**Tuning the density of TaCuN2 (R-3m) by biaxial strain in the (10-10) plane**

This search varies the biaxial strain in the (10-10) plane for TaCuN2 (R-3m). The target is a density of 8.943 g/cm³, give or take 0.020 g/cm³. The calculations use PBE in CP2K 2026.2. Calculations can be done for -1.6, -0.8, 0, +0.8 and +1.6 % and for no other setting.

The first run, at 0 %, gives 9.042 g/cm³. So far the result is too high. Since stretching a crystal usually lowers its density, the next run uses +1.6 %. The result is 8.835 g/cm³. A straight line through the two latest points suggests +0.77 %. Running at +0.8 %, as close as the settings allow, gives 8.937 g/cm³. This is close enough to the target of 8.943 g/cm³. The search is complete.